## Finding the shear strain between [110] and [001] that gives Sr2TiSnO6 (P4/mmm) the wanted mean nearest-neighbour distance

The goal is a mean nearest-neighbour distance of 2.138 Å for Sr2TiSnO6 (P4/mmm), with a tolerance of 0.001 Å, and the setting we vary is the shear strain between [110] and [001]. Each run is a PBE calculation in VASP. We can only run the calculation at a fixed set of settings, namely 0, +2.25, +4.5 and +6.75 %.

At 0 %, the first calculation comes out at 2.155 Å. So the opening run was at the edge of the range, and it gave too high a value. There is no room to go further out, which means every remaining candidate is on one side. We take +2.25 % next and get 2.150 Å.

A linear estimate from the last two points puts the target near +7.7 %. So we go to +6.75 %, the closest available setting, and get 2.137 Å. This result is within the tolerance, which ends the search.